### Solving for the biaxial strain in the (110) plane at which SiGe (zinc blende) reaches a target minimum direct gap

At which biaxial strain in the (110) plane does the minimum direct gap of SiGe (zinc blende) come to 1.03 eV, within 0.05 eV? We answer this with PW91 calculations in ABINIT. All structures had been relaxed with PBEsol before this step. Only the following settings can be computed: 0, +1.2, +2.4 and +3.6 %.

First run: at 0 %, the value is 1.65 eV. An extreme setting was tried first. The value there is too high. Only one direction is left open. Setting +2.4 % is run next. It yields 1.00 eV.

1.00 eV is close enough to 1.03 eV. The search ends at +2.4 %, after two runs. For exactly 1.03 eV, interpolation gives a setting of about +2.29 %.